Target: a uniaxial stress of -0.54 GPa for PdPtSi2 (Pmn2_1), give or take 0.10 GPa. The setting to find is the strain along [100] under uniaxial stress. Calculations are done with MACE-MPA-0 in MACE 0.3.16. The available settings are -1, -0.5, +0.5 and +1 %. There are no runs at any other setting.

Starting point: +0.5 %, which gives 0.48 GPa.

We know that more stretching needs more tensile stress. With the current value too high, that points to -0.5 %, and the run there gives -0.49 GPa.

Inside the tolerance. The search finishes after two runs.